The question is at which share of Se replaced by Te the lattice parameter c of TiSe3 (P2_1/m) reaches 9.87 Å, within 0.02 Å. Calculations with r2SCAN+D3(BJ) in GPAW provide the answer. Calculations are available only at 0, 33.3, 50, 83.3 and 100 %, so the search is confined to these settings.

The search begins at 0 %, where the value is 9.22 Å. With the first run placed at one end of the range of settings and its result too low, the remaining candidates all lay on one side, and the following run, at 33.3 %, gave 9.55 Å. The straight line connecting the two latest results crosses the target at about 66 %, and the nearest available choice, 50 %, gives 9.72 Å. Since the change was in the right direction but too small, a run at 100 % follows, which gives 9.93 Å. According to a linear estimate from the last two runs, the target lies near 86 %. At 83.3 %, the nearest setting available, the calculation yields 9.87 Å. This lies within the tolerance, and the search ended there.